The task is to find a crystal with an ionisation energy of 5.8 eV, within 0.1 eV, among 12 films that contain nitrogen. Calculations run one by one with PBE+D3(BJ) in CP2K. The crystal structures were relaxed beforehand with PBEsol.

Known band gaps from earlier calculations, listed by candidate:

```
candidate          crystal structure    film  band gap (eV)
AlGa3In2N6(10-10)               P31m   9.9 Å           1.25
AlBN2(11-20)                    P3m1   5.7 Å           2.30
In2AsN(11-20)                   P3m1   5.8 Å           0.36
InN(110)                 zinc blende  10.6 Å           0.45
GaIn2N3(11-20)                  P3m1   6.8 Å           0.77
MgGeN2(11-20)                   P3m1   9.6 Å           0.82
GaAlN2(010)                   Pmc2_1  10.9 Å           2.33
MgSiN2(110)                    I-42d   8.1 Å           2.51
AlN(10-10)                  wurtzite   8.1 Å           2.56
Ca2ZnN2(110)                  I4/mmm  10.0 Å           0.98
Li2SnN2(10-11)                 P-3m1   5.0 Å           1.22
LiZnN(110)              half-Heusler   5.2 Å           0.74
```

Known trend for films that contain nitrogen: band gap and ionisation energy mostly rise together. The choice of candidates follows this.

The first candidate is MgSiN2(110). Its ionisation energy comes out as 5.4 eV. That is too low. Next comes a crystal with a larger band gap: AlN(10-10), at 2.56 eV. It gives 5.7 eV. This crystal fits. The search is complete after two runs.